### MgSe (rock salt): adjusting strain along [111] under uniaxial stress to reach a set band gap

Task: find the strain along [111] under uniaxial stress at which the band gap of MgSe (rock salt) reaches 1.40 eV, within 0.02 eV. Calculations with PBEsol in VASP 6.6.1 answer this. At -4.5, -3, -1.5 and 0 % a run is possible, and at no other setting.

At -3 %, the first result is 1.53 eV. That is too high. One run cannot show which way to go, so a second one follows at -4.5 %. It gives 1.40 eV. That is within the tolerance of the target, so the search ends.